**Finding the strain along [001] under uniaxial stress that gives Sr2TiSnO6 (I4/m) a target band gap**

At what strain along [001] under uniaxial stress does the band gap of Sr2TiSnO6 (I4/m) reach 3.029 eV, to within 0.006 eV? This is answered with a series of PBEsol calculations in GPAW 26.7.0. Calculations can be carried out only at -1.6, -0.8, 0, +0.8 and +1.6 %, so any answer is restricted to these settings.

The search begins with a run at 0 %. The result is 3.084 eV. This is too high, and one run does not show which way to go, so a second run is made at +0.8 %. It gives 3.056 eV. A straight line through the last two runs reaches the target at about +1.57 %. The nearest available setting is +1.6 %, which gives 3.032 eV. The result is close enough to 3.029 eV, and the search stops here after three runs.